On the share of Ag replaced by Na required for a prescribed band gap of CuAgCl2 (P3m1)

At which share of Ag replaced by Na does the band gap of CuAgCl2 (P3m1) attain 2.62 eV, within a tolerance of 0.04 eV? This question is addressed by HSE06 calculations in VASP 6.6.1. Structural relaxation preceded the present calculations and was carried out with PBEsol. In the present work, only the settings 0, 33.3, 66.7 and 100 % were accessible to calculation.

The search starts at 0 % and returns 2.08 eV. A result that is too low at the outermost setting leaves only one direction open. The subsequent run therefore used 33.3 %, for which the value was 2.35 eV. From a linear estimate through the last two points, the target is expected near 67 %. We therefore run at 66.7 %, the closest available setting, and obtain 2.60 eV. The result agrees with the target of 2.62 eV within the tolerance, which concludes the search.